My target is a volume per atom of 14.2 Å³ for TiSi2 (Fddd), with a tolerance of 0.1 Å³. I vary the share of Ti replaced by Hf and calculate each setting with PBE in VASP. For this question I am limited to the settings 0, 25, 50, 75 and 100 %, and I cannot place runs between them.

I started at 75 %, which gives 15.7 Å³. The result lies above the target. To find out which way to go, I added a run at 50 %, with a result of 15.3 Å³.

The last step went the right way but not far enough, so I moved on to 25 %, which gives 14.7 Å³. On a linear estimate through the last two runs, the target lies at about 4 %. I used 0 %, the nearest available, and obtained 14.2 Å³. That is close enough to the target of 14.2 Å³, and the search ends here.